At which share of Ba replaced by Sr does the density of BaS (rock salt) come to 4.25 g/cm³, within 0.03 g/cm³? Calculations with PBEsol in Quantum ESPRESSO are used to answer this. No runs can be made at settings other than 0, 25, 75 and 100 %.

The initial run is at 0 %. It gives 4.41 g/cm³. The first run used the setting at one end of the range. Its value was too high. Only settings on one side are left, so 75 % is next. It gives 3.91 g/cm³.

A straight line through the last two runs reaches the target at about 24 %. The nearest available setting is 25 %, which gives 4.24 g/cm³. The value falls inside the tolerance, which ends the search.

The table lists the runs above in the sequence in which they were made.

| share replaced (%) | density (g/cm³) |
|---|---|
| 0 | 4.41 |
| 75 | 3.91 |
| 25 | 4.24 |